Using PBE+D3(BJ) in the unnamed plane-wave code, we search for the biaxial strain in the (001) plane at which the density of Bi4Te3Se3 (Pm) comes to 7.84 g/cm³, allowing a deviation of 0.01 g/cm³. The calculations cover only the settings 0, +0.5, +1 and +1.5 %.

We begin at 0 % and obtain 7.92 g/cm³. So far the value is too high. Given that stretching a crystal usually lowers its density, the search turns to +1 %, where the calculation yields 7.85 g/cm³. The value falls within the tolerance, which concludes the search.